We search for the strain along [100] under uniaxial stress at which the density of TiTaVWC2 (Pm) reaches 10.675 g/cm³ within 0.007 g/cm³, computing each run with r2SCAN in VASP. Runs are possible only at 0, +0.75, +1.5 and +2.25 %, and the search therefore stays within this set.

Starting at +0.75 %, we find 10.761 g/cm³.

The current value is too high. Since stretching a crystal usually lowers its density, the search moves to +2.25 %, which gives 10.670 g/cm³. This is close enough to the target of 10.675 g/cm³, and the protocol ends after two runs.